Using PBEsol in VASP 6.6.1, I searched for the strain along [0001] under uniaxial stress that brings the minimum optical phonon frequency of MgZnO2 (R-3m) to 171 cm⁻¹, within 1 cm⁻¹. The settings are limited to -3, -2, -1 and 0 %, so any run has to use one of them.

The search began at 0 %, with a result of 167 cm⁻¹. The first run, made at the limit of the available settings, produced a value that was too low. All remaining candidates therefore lay on one side of it, and of these I took -1 %, which gave 172 cm⁻¹. With 172 cm⁻¹ at -1 %, the target of 171 cm⁻¹ is met. The search took two runs.